We look for a crystal among 12 crystals of space group Amm2 with a volume per atom of 25.8 Å³, to within 0.6 Å³. Each candidate is calculated separately, using PBE in Quantum ESPRESSO. The following table gives the known mean atomic mass of each candidate.

| candidate | mean atomic mass (u) |
|---|---|
| Nb3Mo2CN4 | 53.9 |
| CoWSi | 90.3 |
| RuMoSi2Ge2 | 66.4 |
| MnFeS2O8 | 25.2 |
| Nb3CN2 | 53.1 |
| AlGa3Bi2P2 | 89.5 |
| YScSb4 | 103.5 |
| CsPbBr3 | 116.0 |
| Mg3B5C | 15.4 |
| Ga2In2SbP3 | 73.0 |
| ZrHf3O8 | 62.9 |
| TaNbTl6O8 | 101.8 |

Earlier results for crystals of space group Amm2 show that those with a higher mean atomic mass mostly have a larger volume per atom. This guides which candidate to try next.

We start with ZrHf3O8, which gives 11.3 Å³.

The result is below the target. We move to a crystal with a higher mean atomic mass, YScSb4 at 103.5 u, and obtain 26.1 Å³.

This crystal therefore meets the target of 25.8 Å³, and the search is complete after two runs.